## Volume per atom of SrLaGaO4 (I4mm) as a function of strain along [110] under uniaxial stress

The aim is to set the strain along [110] under uniaxial stress so that SrLaGaO4 (I4mm) reaches a volume per atom of 13.079 Å³, to within 0.007 Å³. Calculations with PET-OMAD-S+D3(BJ) in UPET are used for this. Calculations can be run at -1, 0, +1 and +2 %, and at no other setting.

To begin, we take 0 %. This yields 13.031 Å³. So far the value is too low. Since stretching a crystal usually gives it more volume, the search moves to +1 %. The result is 13.076 Å³. That is close enough to 13.079 Å³. The search stops after two runs.